I look among 9 crystals that contain potassium for one with a volume per atom of 15.573 Å³, to within 0.900 Å³. Each candidate is calculated in turn with r2SCAN in the unnamed code. Known mean atomic mass of each candidate:

\begin{tabular}{lr}
\hline
candidate & mean atomic mass (u) \\
\hline
KCl (CsCl type) & 37 \\
KI (CsCl type) & 83 \\
KBr (CsCl type) & 60 \\
KF (CsCl type) & 29 \\
KSrCl3 (cubic perovskite) & 47 \\
KBr (zinc blende) & 60 \\
KTlS2O8 (R32) & 36 \\
KBr (rock salt) & 60 \\
KScS2 (P4/mmm) & 37 \\
\hline
\end{tabular}

Among crystals that contain potassium, a higher mean atomic mass has mostly gone with a larger volume per atom in earlier results, so I let the mean atomic mass guide my choice.

1. The first crystal I calculate is KScS2, with a volume per atom of 22.249 Å³.
2. Since the value is too high, I pick KF, whose mean atomic mass is lower at 29 u. Result: 16.062 Å³.

This crystal meets the target of 15.573 Å³, and the search is over.